This entry searches 9 sheets that contain iodine for one whose band gap is 2.7 eV to within 0.1 eV. Candidates are calculated one after another with PBE+D3(BJ), using GPAW 26.7.0. Earlier calculations give the mean nearest-neighbour distance of each candidate, as listed in the table below.

```
candidate	form	mean nearest-neighbour distance (Å)
Hf2IBrN2	single layer	2.422
Bi2I3Br3	single layer	2.960
Hf2As2IBr	single layer	2.705
PtPI	4 layers	2.555
Y2C2IBr	2 layers	2.208
Bi2I5Br	2 layers	3.022
LaYC2I2	single layer	2.303
MgIBr	2 layers	2.774
NiICl	single layer	2.537
```

Among sheets that contain iodine, a larger mean nearest-neighbour distance has generally gone together with a larger band gap in earlier results, which helps to decide which candidate to try.

The first candidate is LaYC2I2, with a calculated band gap of 0.0 eV. As the result is too low, the search moves to a larger mean nearest-neighbour distance and takes Bi2I3Br3 (2.960 Å), which comes out at 2.7 eV. The value is close enough to the target of 2.7 eV, so the search ends with this crystal.